### Finding the pressure at which Nb2WS6 (P-6m2) reaches a set volume per atom

Search over pressure for Nb2WS6 (P-6m2). Target volume per atom: 18.683 Å³ within 0.040 Å³. Each run is an r2SCAN+D3(BJ) calculation in GPAW 26.7.0. The choice is limited to 0, 0.5, 1, 1.5 and 2 GPa. Runs at other settings are not possible.

At 0.5 GPa, the first calculation gives 19.067 Å³. Current value: too high. Since pressure lowers the volume per atom, the search moves toward 1.5 GPa. The run at 1.5 GPa gives 18.695 Å³. This is close enough. The search is complete after two runs.